Let's find which biaxial strain in the (001) plane brings the mean nearest-neighbour distance of AlGa2N3 (Cm) to 1.930 Å, within 0.001 Å. The calculations use MACE-MPA-0 in MACE. We can only run the calculation at a fixed set of settings, namely -1.5, -0.75, 0, +0.75 and +1.5 %.

Starting at −1.5 %, the result is 1.917 Å. The current value is too low. It is known that stretching a crystal usually moves its atoms apart. Following that, the next setting is 0 %, with a result of 1.930 Å. That meets the target of 1.930 Å within the tolerance. The search took two runs in total.